Which of the films that contain bromine has the wanted electron affinity

I looked for a crystal among 9 films that contain bromine with an electron affinity of 4.845 eV within 0.100 eV, calculating one candidate at a time with HSE06@PBE in GPAW 26.7.0. Structure relaxation was done earlier, with r2SCAN. Below is the band gap of each candidate, taken from earlier calculations.

| candidate | crystal structure | film | band gap (eV) |
|---|---|---|---|
| MgInBr3(001) | Pnma | 15.1 Å | 2.619 |
| K5Br2Cl3(100) | C2/m | 13.3 Å | 5.087 |
| Cs2IBr(110) | P4/mmm | 15.5 Å | 4.575 |
| KAgBr2(10-10) | P-3m1 | 11.0 Å | 3.416 |
| Cs3BrCl2(11-20) | P-3m1 | 9.9 Å | 5.003 |
| K2PtBr6(111) | Fm-3m | 17.3 Å | 2.228 |
| CdBiS2Br(010) | C2/m | 6.0 Å | 1.896 |
| AgBr(110) | rock salt | 14.0 Å | 2.027 |
| CsAuBr3(100) | I4/mmm | 3.8 Å | 1.645 |

Earlier results for films that contain bromine show that those with a larger band gap mostly have a smaller electron affinity. I used this to choose the candidates.

1. The search begins with MgInBr3(001), whose electron affinity is 3.532 eV.
2. The value is too low, so a smaller band gap is needed. CsAuBr3(100), at 1.645 eV, gives 4.825 eV.

This crystal is the one being sought, so the search ends after two runs.